### Finding the isotropic strain at which CuInS2 (chalcopyrite) reaches a target pressure

In this protocol the isotropic strain is varied until the pressure of CuInS2 (chalcopyrite), calculated with PBE in the unnamed plane-wave code, matches -2.0 GPa within 0.1 GPa. Runs are available at -5.41, -4.4, +0.93, +1.1 and +2.4 % and at no other setting.

The first run, at -4.4 %, gives 12.1 GPa. As the current result is too high and compressing the lattice raises the pressure, the search continues on the side this indicates, with +0.93 %. That run gives -1.7 GPa. A straight line through the last two runs reaches the target at about +1.05 %. The nearest available setting is +1.1 %, and there the calculation gives -2.0 GPa. The run at +1.1 % gives -2.0 GPa, which is within the tolerance, so the search is complete after three runs.